Calculations with LDA in GPAW are used to find which of 12 films with (110) faces has an ionisation energy of 8.12 eV. Candidates are taken one by one, and a deviation of up to 0.08 eV is accepted. The crystal structures were relaxed beforehand with PBEsol. The band gap of each candidate is known from earlier calculations:

| candidate | crystal structure | film | band gap (eV) |
|---|---|---|---|
| RbInS2(110) | I-42d | 10.4 Å | 1.93 |
| AlSb(110) | zinc blende | 13.1 Å | 0.61 |
| CuInS2(110) | I-42d | 5.8 Å | 0.89 |
| Be5Sn5Sb4P6(110) | – | 10 Å, Sb at the surface | 0.45 |
| SnSe(110) | rock salt | 12.6 Å | 0.32 |
| ZnS(110) | zinc blende | 5.7 Å | 2.31 |
| SiC(110) | zinc blende | 6.2 Å, H-capped | 2.37 |
| GaAlAs2(110) | Pmn2_1 | 10.8 Å | 0.94 |
| Ga2InN3(110) | – | 10 Å, In at the surface | 0.20 |
| Ta2O5(110) | Cmmm | 11.1 Å | 2.33 |
| AgGaS2(110) | I-42d | 16.0 Å | 1.34 |
| ZrSiO4(110) | – | 9 Å, O at the surface | 4.22 |

In films with (110) faces, as earlier results show, the ionisation energy mostly rises with the band gap: a larger band gap goes with a higher ionisation energy. This guides the search. The first calculation, for Ta2O5(110), gives 6.83 eV. Too low. The search moves to a larger band gap and takes ZrSiO4(110) (4.22 eV). Its result is 8.13 eV. The result meets the target value 8.12 eV. This crystal is the one sought, found after two runs.